Target static permittivity for PaYO4 (I4_1/amd): search over biaxial strain in the (001) plane

The search looks for the biaxial strain in the (001) plane that brings the static permittivity of PaYO4 (I4_1/amd) to 22.2 within 0.5, using r2SCAN calculations in the unnamed code. The available settings are 0, +1.5, +3 and +4.5 %. Runs at other settings are not possible.

Starting at +1.5 %, the result is 24.2.

The value is too high. With only one run the direction is unknown, so the next run probes 0 % and gives 22.2.

This meets the target 22.2 within the tolerance. The search ends here, after two runs.